Among 12 crystals of space group F-43m that contain molybdenum, a crystal with a density of 14.611 g/cm³, within 0.200 g/cm³, is sought. The candidates are calculated individually with LDA in VASP 6.6.1. The mean atomic mass of each candidate is already known and is listed below.

| candidate | mean atomic mass (u) |
|---|---|
| TiTaIrMo | 129.2 |
| NbNiWMo | 107.8 |
| AlNiWMo | 91.4 |
| TiNiWMo | 96.6 |
| ZrTiIrMo | 106.8 |
| NbVMo2 | 83.9 |
| NbWMo2 | 117.2 |
| NbRuMo2 | 96.5 |
| TiNbMo2 | 83.2 |
| TiIrWMo | 130.0 |
| CsKMoF6 | 42.4 |
| TiVIrMo | 96.7 |

Among crystals of space group F-43m that contain molybdenum, a higher mean atomic mass has in earlier results mostly gone together with a higher density. The search makes use of this tendency.

The search starts with CsKMoF6, and the result is 4.187 g/cm³.

Since the value falls short of the target, the next candidate has a higher mean atomic mass. This is TiIrWMo (130.0 u), which yields 14.655 g/cm³.

Since the value is sufficiently close to the target of 14.611 g/cm³, this is the crystal that was being looked for. The search required two runs.